At which strain along [110] under uniaxial stress does the band gap of Mg6SbPN2 (P4/mmm) reach 1.13 eV, within 0.01 eV? We answer this with calculations using WC in SIESTA 5.4.2. The crystal structures were relaxed beforehand with a different method, PBEsol. For this question, the set of allowed settings is fixed: -3.6, -2.4, -1.2 and 0 %.

The first setting tried is 0 %, which gives 1.21 eV. The result of the first run, made at the edge of the range of settings, was above the target. This leaves settings on one side only. Of these, -1.2 % is run next, with the result 1.18 eV. The linear estimate from the last two runs is about -3.2 %. At -3.6 %, the nearest available setting, the result is 1.04 eV. A straight line through the last two runs reaches the target at about -2.1 %. The nearest available setting is -2.4 %, and it gives 1.13 eV. This result is within the tolerance, and the search ends after four runs.